The volume per atom of Ni2HN (P-4m2) is calculated at several values of pressure with PBEsol in VASP, until it reaches 7.7 Å³ to within 0.1 Å³. The settings open to calculation are limited to 0, 4, 8 and 16 GPa.

At 0 GPa, the first calculation gives 8.1 Å³.

At this stage the result is too high. It is known that pressure lowers the volume per atom, so the search moved to 8 GPa, which gave 7.7 Å³. As this is within the tolerance around the target, the search ends.